We have 15 crystals of space group Fm-3m and want one with a maximum zone-centre phonon frequency without LO shift of 658 cm⁻¹, give or take 20 cm⁻¹. The maximum zone-centre phonon frequency without LO shift is obtained from PET-OMat-S calculations in UPET, for one candidate after another. The table below gives the known mean atomic mass of each candidate.

```
candidate  mean atomic mass (u)
BaSrHf2O6                    68
Li3Zn                        22
Sr2FeSeO6                    41
AlMo3                        79
AlFe6SbN2                    51
Rb2TeI6                     118
Ni3Sn                        74
CrMoSe6                      78
Cu3Ir                        96
InPd6Sn                     109
Sc6Al2CN                     35
CdPt7                       185
Sr2FeSO6                     36
Sr2FeTeO6                    45
HfTaF6                       59
```

Earlier results for crystals of space group Fm-3m show that those with a higher mean atomic mass mostly have a lower maximum zone-centre phonon frequency without LO shift. This guides the choice of the next candidate.

We start with Sr2FeTeO6, whose maximum zone-centre phonon frequency without LO shift comes out as 726 cm⁻¹. Too high. The next candidate, HfTaF6, has a higher mean atomic mass (59 u) and gives 534 cm⁻¹. A straight line through the last two results puts the target at a mean atomic mass of about 50 u. Of the candidates left, AlFe6SbN2 comes nearest (51 u), and it gives 660 cm⁻¹. That matches 658 cm⁻¹ within the tolerance, so this crystal is the one sought, found after three runs.